Calculations with r2SCAN+D3(BJ) in VASP are made, candidate by candidate, to find which of 12 crystals that contain oxygen reaches a minimum direct gap of 2.48 eV within 0.20 eV. The table below lists the mean nearest-neighbour distance of each candidate, taken from earlier calculations.

| candidate | mean nearest-neighbour distance (Å) |
|---|---|
| Al2Ge4O11 (P-1) | 1.74 |
| MgSnO3 (P4mm) | 2.00 |
| CdSnO2 (P4/nmm) | 2.22 |
| Sr2PbO4 (Pbam) | 2.28 |
| BPO4 (I-4) | 1.47 |
| MgZnO2 (P3m1) | 1.96 |
| AgCNO (P2_1/m) | 1.42 |
| PdO2 (CdI2 type) | 2.01 |
| H2O (C222_1) | 1.06 |
| MgCd2SnO4 (Amm2) | 2.05 |
| SnO (Pmn2_1) | 2.12 |
| Mg2SO4 (P2/c) | 1.64 |

For crystals that contain oxygen, earlier results indicate that the minimum direct gap is mostly smaller where the mean nearest-neighbour distance is larger. Candidates are chosen accordingly. The search starts with Al2Ge4O11, which gives 2.89 eV. As the last value lies above the target, MgSnO3, with a larger mean nearest-neighbour distance of 2.00 Å, follows. It yields 2.05 eV. By linear estimate, the target corresponds to a mean nearest-neighbour distance of about 1.87 Å. The next candidate is therefore MgZnO2, whose mean nearest-neighbour distance is 1.96 Å. It gives 2.34 eV. This result is close enough to 2.48 eV, and the crystal is taken as the one sought. In total, three runs were made.